This search finds the pressure that gives LiBiO3 (R-3c) a lattice parameter a of 5.40 Å, within 0.01 Å. Each run is a revTPSS calculation in VASP. Calculations are available only at 0, 2.5, 5 and 7.5 GPa.

Starting at 0 GPa, the value is 5.43 Å.

So far the result is too high. Because pressure usually shortens the lattice parameters, the search moves to 2.5 GPa. The result there is 5.40 Å. That result meets the target of 5.40 Å within the tolerance. The search stops after two runs.